Screening crystals of three elements for a chosen Young's modulus

Which of 12 crystals of three elements has a Young's modulus of 298.4 GPa, within 20.0 GPa? We calculate the Young's modulus one candidate at a time with PET-OMat-S in UPET 0.3.1. Here is the volume per atom of each candidate, taken from earlier calculations.

```
candidate,volume per atom (Å³)
AuSbO2 (R-3m),17.75
Al5GaN6 (R3),10.82
HfTa2C3 (Cmcm),11.60
V5MoN6 (P-6m2),8.88
Ti6GaSn (P-6m2),17.27
HgPb3S4 (Pm-3m),25.93
ZrCoH2 (Cmmm),8.81
Si7SnC8 (P3m1),11.18
Hg5TeSe4 (I-4m2),32.02
CoNi2Pt (C2/m),12.18
NiRuSi2 (P2_1),12.25
Si5SnC6 (Cm),11.35
```

In crystals of three elements, a lower Young's modulus mostly goes with a larger volume per atom, according to earlier results. This guides the search.

We calculate NiRuSi2 first and get 242.5 GPa. Since the result is too low, the next candidate has a smaller volume per atom: Al5GaN6, at 10.82 Å³, giving 298.7 GPa. This is the crystal we wanted. We stop here.